The aim of this search is to find the biaxial strain in the (001) plane at which the maximum zone-centre phonon frequency without LO shift of ZrHfN2 (P4/mmm) reaches 604.5 cm⁻¹, within 4.0 cm⁻¹. Each setting is checked by a calculation with PBEsol in VASP. The available settings are -3, -2, -1 and 0 %, and runs at any other setting are not possible.

The search begins at 0 %, where the calculation gives 526.1 cm⁻¹. With the starting setting at the edge of what is available and its result below the target, the search can only proceed in one direction. It moves to -2 %, where the calculation returns 575.6 cm⁻¹.

Drawing a straight line through the two most recent results puts the target near -3.2 %, so the next run uses the closest available setting, -3 %, and obtains 605.8 cm⁻¹. With this, the target of 604.5 cm⁻¹ is met within the tolerance, and no further runs are needed.